Matching a wanted band gap within crystals that contain indium

The task is to find which of 16 crystals that contain indium reaches a band gap of 2.82 eV ±0.20 eV. Candidates are run one by one with HSE06 in the unnamed code. The crystal structures used here were relaxed with PBE first.

For all candidates the mean atomic mass is known already:

| candidate | mean atomic mass (u) |
|---|---|
| In4P3N (R3m) | 71 |
| InAgS2 (I-42d) | 72 |
| In4SbAs3 (P3m1) | 101 |
| ScIn3C3 (P6_3/mmc) | 61 |
| In8PN7 (Cm) | 65 |
| Lu4NbInO10 (Cc) | 67 |
| Na12In2CuAgO8 (Amm2) | 34 |
| GaIn4As5 (I-4m2) | 90 |
| MgAlInO4 (R3m) | 33 |
| InAs (zinc blende) | 95 |
| Al3InO6 (R-3) | 29 |
| MgAlInS4 (Imma) | 42 |
| InAuSb2 (P-4m2) | 139 |
| InB3O6 (C2) | 24 |
| InGaZnO4 (R3m) | 45 |
| Y2Sc2AlIn3N8 (P2) | 47 |

The choice uses a trend from earlier results for crystals that contain indium: where the mean atomic mass is higher, the band gap is mostly smaller. First up: ScIn3C3, giving 1.00 eV. Too low. A lower mean atomic mass should help, so the next candidate is MgAlInO4, with a mean atomic mass of 33 u. It gives 4.06 eV. Joining the last two results by a straight line, the target falls at a mean atomic mass of about 44 u. Next is InGaZnO4, at 45 u: 2.79 eV. That is the one, so no further candidates need to be checked.